**Reaching a chosen in-plane stress in Ti3TaSi3Ge (Pmm2) by adjusting the biaxial strain in the (001) plane**

This work finds, by PBEsol calculations with VASP, the biaxial strain in the (001) plane for which the in-plane stress of Ti3TaSi3Ge (Pmm2) equals 3.5 GPa to within 0.4 GPa. Runs are available at -2.4, -1.2, +1.2 and +2.4 % and at no intermediate values.

A first calculation at -1.2 % returns -1.9 GPa. At this stage the result is too low. It is known that more stretching needs more tensile stress. The search therefore moves to +1.2 %, which yields 1.8 GPa.

Following a straight line through the latest pair of runs points to roughly +2.3 %. The calculation at +2.4 % returns 3.5 GPa. Agreement with the target of 3.5 GPa is within the tolerance, which concludes the search after three runs.